So we have 11 crystals of space group R-3m to pick from. Target elastic constant C12: 111.30 GPa, tolerance 7.00 GPa. Calculations are PET-OMat-S in UPET, one crystal at a time.

First, the mean nearest-neighbour distance of each candidate. These come from earlier calculations.

```
candidate    mean nearest-neighbour distance (Å)
MnRu3                                      2.621
Sn5TeSe2S2                                 2.999
Cu4Pt                                      2.557
LaMg2Pd9                                   2.758
Cr6GaSi                                    2.476
VGeN2                                      2.130
K5AuSb2                                    3.266
CaPt4O8                                    2.103
HfCo3                                      2.514
MnFe2Ni12Pd                                2.502
InAgSeS                                    2.761
```

Earlier results on crystals of space group R-3m tell us something. Mean nearest-neighbour distances and elastic constants C12 mostly move in opposite directions there. A larger mean nearest-neighbour distance points to a lower elastic constant C12. That guides the search.

Start with CaPt4O8. It comes out at 287.19 GPa. The value is too high, so we move to a larger mean nearest-neighbour distance. We take InAgSeS (2.761 Å) and get 47.82 GPa. Put a straight line through the last two results. It puts the target at a mean nearest-neighbour distance of about 2.587 Å. Of those left, Cu4Pt comes closest, at 2.557 Å. It gives 114.47 GPa. That is close enough to 111.30 GPa. We are done after three runs.